Among 10 crystals that contain indium, we look for one with a band gap of 0.63 eV, within 0.03 eV. Each candidate is calculated in turn, using rSCAN in VASP. The geometries used here come from an earlier relaxation with r2SCAN.

We already have the mean atomic mass for all candidates. These values are listed here.

```
candidate   structure  mean atomic mass (u)
In4BP5             Cm                    62
In12FeOs3        Amm2                   125
AlIn2As3         P3m1                    80
In7Sb3P4          R3m                    92
In2BiAs         I-42d                   128
ScAl2In3N6         C2                    44
In2BiAs         P-4m2                   128
In4Ni3Sn         P4mm                    94
In2AsP          I-42d                    84
Nb3In           Pm-3n                    98
```

Among crystals that contain indium, a higher mean atomic mass has mostly gone together with a smaller band gap in earlier results, and we use this to choose.

We start with Nb3In, whose band gap comes out as 0.00 eV. The value is below the target, so we turn to a crystal with a lower mean atomic mass. For AlIn2As3, at 80 u, the result is 0.64 eV. The search is therefore over: this crystal meets the requirement.